The candidates are 12 crystals that contain germanium. The goal is an isotopically pure lattice thermal conductivity at 300 K of 32.7 W/(m K), within 1.0 W/(m K). We calculate the isotopically pure lattice thermal conductivity at 300 K of one candidate after another, with PBEsol in the unnamed code.

The transverse speed of sound of every candidate is known from earlier calculations. Here they are.

```
candidate   structure  transverse speed of sound (km/s)
ZnCu2GeTe4      I-42m                             1.990
GeSn3O8          C2/m                             3.780
SiGePb           C2/m                             2.099
Si11Ge           P3m1                             4.829
GeO2             Pbcn                             4.610
CuGeAsTe          R3m                             1.797
GeO2           rutile                             4.637
HfGe2SnO8         I-4                             3.141
Zr3Ge3N8         R-3m                             3.537
Cu2HgGeTe4      I-42m                             1.771
ZrGeO4         Pmn2_1                             4.306
Ge5SnN8          R-3m                             4.739
```

Among crystals that contain germanium, earlier results link transverse speed of sound and isotopically pure lattice thermal conductivity at 300 K. A higher transverse speed of sound mostly means a higher isotopically pure lattice thermal conductivity at 300 K. We pick candidates on that basis.

First candidate: ZrGeO4. Result: 9.9 W/(m K).

Too low. Next is Ge5SnN8, whose transverse speed of sound is higher (4.739 km/s). The result is 33.2 W/(m K).

This is the crystal we were looking for.